Here the search runs over crystals, not settings: 10 crystals of space group P3m1, each calculated in turn with PET-OMat-S in UPET, until one has a longitudinal speed of sound of 3.7 km/s within 0.1 km/s.

Each candidate's mean nearest-neighbour distance is known from earlier calculations and is shown below.

| candidate | mean nearest-neighbour distance (Å) |
|---|---|
| Co5Ni3SiGe3 | 2.364 |
| Al4GaIn7N12 | 2.015 |
| TiVC | 2.060 |
| Sc3Ga5N8 | 1.996 |
| NiRhRu2 | 2.584 |
| TiSi3C4 | 1.911 |
| Al3BiSbAs | 2.611 |
| Al3SbAsP | 2.468 |
| ScAlSb2 | 2.738 |
| TiAl2W3C2 | 2.286 |

In earlier results for crystals of space group P3m1, the longitudinal speed of sound mostly falls as the mean nearest-neighbour distance rises, so a larger mean nearest-neighbour distance points to a lower longitudinal speed of sound. This guides our choice.

Candidate one is TiSi3C4, and its longitudinal speed of sound is 10.1 km/s. Too high. We pick a crystal with a larger mean nearest-neighbour distance, ScAlSb2 (2.738 Å), and get 3.7 km/s. That matches 3.7 km/s closely enough, and we have found our crystal.